## Searching among crystals that contain magnesium for a chosen band gap

The task is to find, among 11 crystals that contain magnesium, one whose band gap equals 2.88 eV to within 0.10 eV. Candidates are calculated one after another with G0W0@PBE, using ABINIT. Relaxation of the crystal structures preceded these calculations and was carried out with LDA. As a guide, the following table gives the mean atomic mass of each crystal, already known.

\begin{tabular}{lr}
\hline
candidate & mean atomic mass (u) \\
\hline
MgTe (zinc blende) & 76.0 \\
MgZnO2 (P4/mmm) & 30.4 \\
MgO (zinc blende) & 20.2 \\
MgSnO3 (P4mm) & 38.2 \\
MgBe2N2 (P-3m1) & 14.1 \\
MgZnO2 (P-4m2) & 30.4 \\
MgTiO3 (P4mm) & 24.0 \\
Mg2TeS (P3m1) & 52.1 \\
MgZrO3 (P4mm) & 32.7 \\
MgO (rock salt) & 20.2 \\
MgTe (P6\_3/mmc) & 76.0 \\
\hline
\end{tabular}

In crystals that contain magnesium, as earlier calculations show, a higher mean atomic mass mostly coincides with a smaller band gap. The search takes this tendency as its guide. Calculated first, MgZnO2 (P-4m2) has a band gap of 3.87 eV. The last result lies above the target, which points to a crystal with a higher mean atomic mass. Mg2TeS, at 52.1 u, produces 2.90 eV. The search is complete: Mg2TeS gives 2.90 eV, close enough to 2.88 eV. In total, two runs were needed.